# Pressure required for a target minimum direct gap in ScGaIn2O6 (P-6m2)

Calculations with HSEsol in VASP 6.6.1 were used to find the pressure at which the minimum direct gap of ScGaIn2O6 (P-6m2) came to 3.365 eV, to within 0.020 eV. The calculations used structures previously relaxed with PBE. Runs were available for 0, 2, 4, 6 and 8 GPa, and only for these.

The run at 6 GPa came first and yielded 3.532 eV. The value was above the target. With one run only the direction was unknown, so 4 GPa was tried next, giving 3.444 eV. A linear estimate from the last two runs put the target at about 2.2 GPa. The run was made at 2 GPa, the closest setting available, and gave 3.353 eV. This lay close enough to 3.365 eV, and the search was ended after three runs.